Using PBE in VASP 6.6.1, I looked for the share of O replaced by S that brings the electronic permittivity of Li4GeO4 (Cmcm) to 3.2, to within 0.1. I should say that runs are possible at 0, 12.5, 50, 75 and 100 % and at nothing in between.

The first setting tried was 100 %, and it gave 4.4. Next comes 75 %, with a result of 4.2. The reason for this choice is that the first run, at an end of the available settings, gave a value that was too high, which leaves only one side open.

Since the last step helped but didn't go far enough, I continued to 12.5 %. The result was 3.2. This result is close enough to 3.2, so no further runs are needed. The search took three runs in total.

Here are all the runs described above, in the order I made them.

```
share replaced (%)  electronic relative permittivity
100                                              4.4
75                                               4.2
12.5                                             3.2
```